At which biaxial strain in the (001) plane does AlGa4As5 (I-4) have a band gap of 0.563 eV? We accept a deviation of 0.005 eV. The calculations use PBEsol in CP2K 2026.2. The available settings are -2.4, -1.6, -0.8 and 0 %. No other values can be used.

The search starts at 0 %, with a result of 0.497 eV.
The first setting was at the edge of the range. Its result is too low. The remaining settings all lie on one side of it. Next comes -0.8 %, which gives 0.535 eV.
From the last two runs, a straight line points to about -1.39 %. We use -1.6 %, the nearest available setting. The result is 0.565 eV.
We are close enough to 0.563 eV now, so we stop. In total we made three runs.